# A crystal with a target density of states near the Fermi level among crystals of space group I4/mmm

The question is which of 13 crystals of space group I4/mmm has a density of states near the Fermi level of 0.68 states/eV per atom, within 0.02 states/eV per atom. I calculated the density of states near the Fermi level one candidate at a time with PBEsol in SIESTA 5.4.2. The structures were relaxed beforehand with r2SCAN, not with the method used for these values. For each candidate I already had the mean atomic mass, shown in this table.

```
candidate     mean atomic mass (u)
ZrNb2CN2                      52.8
Hf4N3                        108.0
Nb4CN2                        58.8
BaRu2As2                      97.9
Nb2MoCN2                      53.6
Ba2Fe2Se2OF2                  66.5
Sr2VO4                        41.5
Pd8Mo                        105.3
Nb3Au2                       134.5
NaZn2Ge2                      59.8
NbGe2                         79.4
In2NiO4                       50.3
ZrAl3                         43.0
```

In earlier results for crystals of space group I4/mmm, the ones with a higher mean atomic mass mostly had a higher density of states near the Fermi level, which is what I used here.

First I calculated Hf4N3 and got 0.43 states/eV per atom. That is too low. The next candidate has a higher mean atomic mass. It is Nb3Au2, at 134.5 u, and it gives 0.68 states/eV per atom. This crystal is the one I was searching for.